The question is simple: for which biaxial strain in the (001) plane does the volume per atom of CsBr (rock salt) come to 45.108 Å³, within a margin of 0.200 Å³? Calculations with r2SCAN in VASP 6.6.1 supply the answer. Any answer has to come from a short list, since runs are available at -4.5, -3, -1.5 and 0 % and nowhere in between.

The opening run is made at -1.5 % and returns 47.758 Å³. So far the value is too high. Since stretching a crystal usually gives it more volume, the next setting to try is -4.5 %, which gives 45.230 Å³. That is within the tolerance, so the search stops here.